Using rigid-ion Morse in LAMMPS, I searched for the pressure at which Mg2SiO4 (Pnma) has a lattice parameter c of 4.805 Å, to within 0.003 Å. The available runs cover 0, 2.5, 5 and 7.5 GPa and nothing in between.

The run at 2.5 GPa comes out at 4.825 Å. At this point the value was too high, and it is known that pressure usually shortens the lattice parameters. Following that, I tried 7.5 GPa, which gave 4.790 Å. From a straight line through the last two runs I expect the target near 5.4 GPa, so I go to 5 GPa, the closest available. The result is 4.807 Å. That meets the target: at 5 GPa the value is 4.807 Å, reached after three runs.